The search covers 15 films that contain germanium. For each candidate, VASP 6.6.1 calculates the density of states near the Fermi level with r2SCAN. The target is 1.507 states/eV per atom, with a tolerance of 0.040 states/eV per atom.

The following table lists the mean nearest-neighbour distance of each candidate. These values come from earlier calculations.

```
candidate        crystal structure    film  mean nearest-neighbour distance (Å)
NbWGe4(100)                   C2/m  12.5 Å                                2.678
NiGe(001)                     Pnma   5.7 Å                                2.323
NbWSi2Ge2(100)                C2/m  12.2 Å                                2.601
GeC(001)                 rock salt  15.2 Å                                2.152
ZnRu2Ge(110)                P4/mmm   8.4 Å                                2.545
Pt2SiGe(100)                  Pmma   9.8 Å                                2.445
ScAgGe(10-10)                P-62m   7.9 Å                                2.680
LaScGe(100)                 I4/mmm   6.5 Å                                2.961
CoPtSiGe(010)               Pmc2_1  12.1 Å                                2.301
TiGe2(001)                    Fddd  13.1 Å                                2.614
Pd6Si2Ge(10-10)              P-62m  17.0 Å                                2.431
W2MoSi4Ge2(010)               C2/m   4.6 Å                                2.513
Ge3Sn2C(11-20)                P3m1   5.9 Å                                2.263
RhGe(001)                     Pnma  12.9 Å                                2.449
CaPd2Ge2(100)               I4/mmm   8.5 Å                                2.584
```

The choice of candidates is guided by earlier results for films that contain germanium. In these, the density of states near the Fermi level is mostly higher when the mean nearest-neighbour distance is larger.

The first candidate is CoPtSiGe(010). Its density of states near the Fermi level comes out as 0.323 states/eV per atom. This result is too low. The next candidate therefore has a larger mean nearest-neighbour distance. It is LaScGe(100), with a mean nearest-neighbour distance of 2.961 Å. Its result is 1.531 states/eV per atom. The sought crystal has been found. No further candidates are checked.